The aim was to find which of 10 crystals of space group P-3m1 that contain sulfur had a maximum zone-centre phonon frequency without LO shift of 332.8 cm⁻¹, within 3.0 cm⁻¹. The maximum zone-centre phonon frequency without LO shift was calculated with PET-OMat-S+D3(BJ) in UPET, one candidate at a time. The following table gives the mean nearest-neighbour distance of the candidates, as found in earlier calculations.

| candidate | mean nearest-neighbour distance (Å) |
|---|---|
| GeSn3Se6S2 | 2.66 |
| Y2SeS2 | 2.60 |
| ZrSn4S10 | 2.58 |
| Hf5Se2S8 | 2.55 |
| Sc2Zn2S5 | 2.50 |
| Sc2SeS2 | 2.45 |
| Gd2SO2 | 2.41 |
| Hf2P2S | 2.56 |
| Pt3SnS8 | 2.41 |
| Hf2As2S | 2.62 |

Since earlier results for crystals of space group P-3m1 that contain sulfur had mostly paired a larger mean nearest-neighbour distance with a lower maximum zone-centre phonon frequency without LO shift, this relation was used to pick the next candidate.

Pt3SnS8 was calculated first and gave 339.8 cm⁻¹. A result that high called for a larger mean nearest-neighbour distance. The next candidate, Sc2SeS2, with a mean nearest-neighbour distance of 2.45 Å, gave 371.6 cm⁻¹. Contrary to the rule of thumb, Sc2SeS2 gave a result further from the target. The mean nearest-neighbour distance evidently did not decide everything, and the search continued. Since the value was above the target, the search moved to a larger mean nearest-neighbour distance with Hf5Se2S8, at 2.55 Å, which gave 332.7 cm⁻¹. This was the crystal that had been looked for, and the search ended.